The question addressed here is what biaxial strain in the (001) plane gives TiGeO4 (P-42_1m) an in-plane stress of 4.445 GPa, to within 0.500 GPa. Each step is a calculation with PBE, carried out in VASP 6.6.1. The available settings are limited to -1.6, -0.8, +0.8 and +1.6 %.

Starting at -1.6 %, the value obtained is -5.532 GPa.

The current value is too low, and more stretching needs more tensile stress. The search therefore continued with +0.8 %, which produced 2.468 GPa.

On a straight-line estimate the target falls at about +1.39 %, so the next run is at the nearest setting, +1.6 %. It gives 4.733 GPa.

The value is accepted, being within the tolerance, and the search ends.

Each run mentioned above appears in the table that follows, listed in the order in which it was carried out.

| strain (%) | in-plane stress (GPa) |
|---|---|
| -1.6 | -5.532 |
| 0.8 | 2.468 |
| 1.6 | 4.733 |